Finding the share of In replaced by Sn that gives In2SbP (R3m) a chosen distance to the site's neighbours

For In2SbP (R3m), which share of In replaced by Sn gives a distance to the site's neighbours of 2.78 Å, within 0.01 Å? We answer this with calculations in VASP, using PBEsol. The choice of settings is limited to 0, 7.14, 12.5 and 25 %, and no further values can be calculated.

Starting at 7.14 %, we obtain 2.73 Å. Too low, then. Since one run alone does not indicate the direction, we make a second at 0 % and obtain 2.70 Å. From the last two runs, a linear estimate places the target near 19.0 %. The run at 25 %, the nearest available, yields 2.78 Å. This is within the tolerance of the target, and the search is complete.